The aim here is to find the thickness of a film with (101) faces at which the density of states near the Fermi level of CuO (P4_2/mmc) reaches 0.617 states/eV per atom, within 0.003 states/eV per atom. This is done with calculations using PBE in VASP. Calculations can only be carried out at the following settings: 5.1, 7.7, 10.2 and 12.8 Å.

Starting at 12.8 Å, the calculated value is 0.612 states/eV per atom. Since the first result was too low and it came from the setting at the very end of the range, the search had to move in the only direction left. This led to 7.7 Å, which gave 0.713 states/eV per atom.

The results at 7.7 Å and 12.8 Å are on either side of the target. The next run is therefore at 10.2 Å, between them, and gives 0.619 states/eV per atom. This meets the target of 0.617 states/eV per atom within the tolerance, and the search ends.